### Finding the biaxial strain in the (0001) plane that gives ScGaO3 (R3c) a chosen density

What biaxial strain in the (0001) plane brings the density of ScGaO3 (R3c) to 4.84 g/cm³? We accept anything within 0.01 g/cm³ and find it with PBE calculations in VASP. The list of possible settings is short: -2, -1, 0, +1 and +2 %. Nothing outside that list can be run.

A first run at +2 % gives 4.79 g/cm³. Here the physics tells us where to go: stretching a crystal usually lowers its density. Our value is too low, so we step to +1 % and get 4.84 g/cm³. That falls within the tolerance, so we are done.